# Effective electron mass across a set of crystals of space group Imm2

Using LDA in GPAW 26.7.0, the effective electron mass of 9 crystals of space group Imm2 is calculated one candidate at a time until one lies within 0.03 mₑ of 0.30 mₑ. The geometries were taken from an earlier relaxation with PBE.

The following table gives each candidate with its minimum direct gap, taken from earlier calculations.

\begin{tabular}{lr}
\hline
candidate & minimum direct gap (eV) \\
\hline
Al2InAs2P & 0.9 \\
LaYAl2O6 & 4.1 \\
Zn3Te2Se & 0.7 \\
Si2SnC3 & 1.2 \\
Si4SnC5 & 1.0 \\
AlGaInP3 & 1.2 \\
ScTa2AlO8 & 2.6 \\
Al2Ga2InP5 & 1.3 \\
LuScTa2O8 & 3.3 \\
\hline
\end{tabular}

The choice is guided by earlier results for crystals of space group Imm2, in which a larger minimum direct gap mostly coincides with a larger effective electron mass. We start with Al2Ga2InP5, which gives 0.35 mₑ. This lies above the target. With its smaller minimum direct gap of 1.2 eV, Si2SnC3 is calculated next and gives 0.29 mₑ. With a result inside the tolerance, this is the crystal sought, found after two runs.